We're looking through 12 crystals that contain lead for a band gap of 3.742 eV, with a tolerance of 0.100 eV. The band gap of each candidate is calculated with r2SCANh in VASP 6.6.1 as we go. These calculations start from structures relaxed earlier with another method, namely PBEsol. Here is the mean atomic mass of each candidate, which is already known:

| candidate | mean atomic mass (u) |
|---|---|
| HfSnPb2O6 (P4/mmm) | 80.8 |
| ZrHf2Pb3O9 (Amm2) | 80.9 |
| PbS (zinc blende) | 119.6 |
| ZrTiPb2O6 (Amm2) | 64.9 |
| ZrHfPb2Se6 (Cm) | 115.8 |
| HgPbO2 (R-3m) | 109.9 |
| ZrSnPb2O6 (P4/mmm) | 72.0 |
| CuPb2BrO2 (R-3m) | 98.3 |
| Zn2Pb2TeSe2S (P3m1) | 107.8 |
| ZrTi2Pb3O9 (Pm) | 63.5 |
| Ba4Zr2SnPbO12 (I4/mmm) | 62.5 |
| PbS (NiAs type) | 119.6 |

We can lean on earlier results here. For crystals that contain lead, a higher mean atomic mass mostly comes with a smaller band gap.

The first candidate is HgPbO2, and it gives 2.062 eV. Below the target. Next is HfSnPb2O6, whose mean atomic mass is lower at 80.8 u, giving 3.653 eV. That matches 3.742 eV, so the search ends here after two runs.